**Bulk modulus among crystals of space group P4/mmm**

Which of these 8 crystals of space group P4/mmm has a bulk modulus of 50 GPa, within 8 GPa? Each candidate is calculated in turn, with SevenNet-l3i5 in SevenNet 0.13.0.

The table lists the volume per atom of each candidate. The values come from earlier calculations.

| candidate | volume per atom (Å³) |
|---|---|
| SnPb3Te3S | 32.802 |
| BaTaAsO2 | 17.943 |
| Co2Ni5Pt | 11.479 |
| Sr3Hf2NbO9 | 14.049 |
| SrCaCu2O4 | 12.785 |
| CaHfSO2 | 17.210 |
| Zr2CuPt | 18.179 |
| HfVCN | 10.853 |

In crystals of space group P4/mmm, the bulk modulus is mostly lower where the volume per atom is larger. Earlier results show this, and we use it to choose.

First candidate: Sr3Hf2NbO9, giving 166 GPa. The last result is too high. So a crystal with a larger volume per atom is next: Zr2CuPt, with 18.179 Å³. It gives 131 GPa. Too high. Next comes a crystal with a larger volume per atom, SnPb3Te3S (32.802 Å³). Result: 39 GPa. After three runs, no crystal was found. The wanted crystal should have a volume per atom from 18.179 Å³ to 32.802 Å³. This follows from the results and from the rule that guided the search. None of the remaining candidates falls in that window. The nearest value came from SnPb3Te3S: 39 GPa.